Finding the pressure that gives V (bcc) a chosen density

This section searches for the pressure that gives V (bcc) a density of 6.361 g/cm³, within 0.020 g/cm³, using PBE in Quantum ESPRESSO. Only the settings 0, 2.5, 5, 7.5 and 10 GPa can be used for runs.

We start at 0 GPa and obtain 6.285 g/cm³. The current value is too low. Since pressure raises the density, the next setting has to lie on the side that corrects this, which is 5 GPa. It gives 6.451 g/cm³.

From a straight line through the last two points, the target should lie near 2.3 GPa. The nearest setting we can use is 2.5 GPa, and it gives 6.370 g/cm³. This meets the target within the tolerance, and the search is complete after three runs.